# The basal-plane Drude plasma energy of Ga3Pt2 (P-3m1) as a function of biaxial strain in the (0001) plane

The aim here is to find the biaxial strain in the (0001) plane that gives Ga3Pt2 (P-3m1) a basal-plane Drude plasma energy of 6.16 eV, within 0.02 eV. I ran the calculations with r2SCAN in the unnamed plane-wave code. The settings are limited to -0.75, 0, +0.75 and +1.5 %, so any run has to use one of them.

My first run was at 0 %. It gave 6.03 eV. The value is too low, and one run alone does not show the direction. A second run at +0.75 % gave 5.91 eV. A straight line through the last two runs reaches the target at about -0.81 %. The nearest setting available is -0.75 %, and it gave 6.17 eV. Since this lies within the tolerance, no further runs were needed. The search took three runs in total.